Calculations with MACE-MPA-0 in MACE were run for Sr2TiPbO6 (I4/m) to find the share of Sr replaced by Ca giving a lattice parameter c of 8.291 Å, within 0.007 Å. The available settings were 0, 25, 50, 75 and 100 %, and no runs were made at other values.

We started at 100 %, which gave 8.183 Å. The first result, obtained at the end of the available range, was too low. Only one direction was left to search, and 75 % was tried next. It gave 8.225 Å. The last two runs, joined by a straight line, pointed to about 36 %. The next run was therefore made at 25 %, the nearest available setting, and gave 8.292 Å. This was close enough to the target, and we stopped the search at that point.